This search looks for the biaxial strain in the (001) plane that brings the volume per atom of NaLaZr2O6 (Imm2) to 13.361 Å³, to within 0.030 Å³, using PBEsol calculations in the unnamed plane-wave code. Runs are available only at the following settings: 0, +1.2, +2.4 and +3.6 %.

The search starts at +2.4 %, where the result is 13.736 Å³. The current value is too high. Since stretching a crystal usually gives it more volume, the next run uses +1.2 %, which gives 13.542 Å³. The last two runs define a straight line that meets the target at about +0.1 %. The nearest possible setting, 0 %, yields 13.343 Å³. With this result inside the tolerance, the workflow finishes after three runs.